This search looks for the pressure that gives FeRuBi2O6 (C2/m) a lattice parameter b of 5.448 Å, with a tolerance of 0.002 Å. All runs use PET-OMat-S in UPET 0.3.1. Runs are available only at 0, 1.5, 3 and 4.5 GPa.

The run at 0 GPa comes first and gives 5.478 Å. It is known that pressure usually shortens the lattice parameters. The value so far being too high, 1.5 GPa was chosen next and gave 5.462 Å.

A linear estimate from the last two results puts the target near 2.8 GPa. The closest setting is 3 GPa, which gives 5.448 Å. This meets the target of 5.448 Å within the tolerance, and the search stops after three runs.